This entry searches for the biaxial strain in the (100) plane at which AlAgS2 (I-42d) has a strain normal to the plane of -2.0 %, within 0.3 %. All runs use PBEsol in GPAW 26.7.0. Runs are available only at -2, -1, +1 and +2 %.

The first run is at -2 %. It gives 2.8 %.
So far the value is too high. The search moves to +1 % because a crystal that is stretched in a plane usually gets thinner across it. Result: -1.4 %.
Right direction, but not far enough. So the next run is at +2 %. Result: -2.8 %.
No available setting hits -2.0 %. Between +1 % and +2 % the result crosses the target, but both ends fall outside the tolerance. Nearest: +1 %, -1.4 %. Straight-line estimate: about +1.4 %.